**Finding a target density among crystals that contain selenium**

Among 9 crystals that contain selenium, one is sought whose density lies within 0.1 g/cm³ of 5.4 g/cm³. Candidates are calculated one after the other, using LDA in SIESTA 5.4.2.

Known values of mean atomic mass for the candidates:

```
candidate	structure	mean atomic mass (u)
Nb2Mo2Se7S	P3m1	80.2
CoMoSe2S2	Cm	62.8
CdHgSeS	Ima2	106.0
TiReSeS3	P3m1	68.2
In2TeSe	P4/mmm	109.1
Ni2TeSe	P4mm	81.0
Mg7HgTe2Se6	Amm2	68.7
Mg4Te2SeS	P4mm	57.9
NbVSe4	P-6m2	76.6
```

The choice is guided by earlier results for crystals that contain selenium. In these, a higher mean atomic mass mostly comes with a higher density. The first run is for NbVSe4. Its density is 6.3 g/cm³. This is too high. A crystal with a lower mean atomic mass is next: CoMoSe2S2, with 62.8 u. It gives 6.0 g/cm³. The result is above the target. The next candidate should have a lower mean atomic mass. Mg4Te2SeS, at 57.9 u, gives 4.3 g/cm³. This search ends with no crystal found. It used three runs. The wanted mean atomic mass is expected between 57.9 u and 62.8 u, based on the results and the search rule. The candidates not yet computed all fall outside that range. The best result is 6.0 g/cm³, obtained for CoMoSe2S2.